Which of the 16 crystals of space group P4/mmm has a heat capacity at 300 K of 19.59 J/(K·mol of atoms), within 0.60 J/(K·mol of atoms), is found by calculating candidates in turn with PBEsol in VASP 6.6.1. For each candidate, the volume per atom is already available from previous calculations:

```
candidate  volume per atom (Å³)
AlNi                     11.721
VPd                      13.613
HfTiN2                   10.446
LuTiH4                    8.467
SnPbTe2                  32.332
HfTiCN                   10.750
NiCu                     10.793
Sc2SeS                   18.422
AgIr3                    14.681
TiNbH4                    7.329
NbRh                     15.307
La2SeS                   25.876
WMoSi4                   13.331
Y2SeS                    21.709
AgAu                     16.741
HfTaCN                   11.163
```

For crystals of space group P4/mmm, earlier results indicate that the heat capacity at 300 K is mostly higher where the volume per atom is larger. The choice of candidates follows this trend. For Sc2SeS, the first candidate, the calculated heat capacity at 300 K is 24.07 J/(K·mol of atoms). Since the value exceeds the target, we move to a smaller volume per atom and take WMoSi4, whose volume per atom is 13.331 Å³. The result is 21.50 J/(K·mol of atoms). The linear estimate from the last two results is a volume per atom of about 9.547 Å³. The closest remaining candidate is HfTiN2, at 10.446 Å³, which gives 19.66 J/(K·mol of atoms). This is the crystal that was looked for. The search took three runs.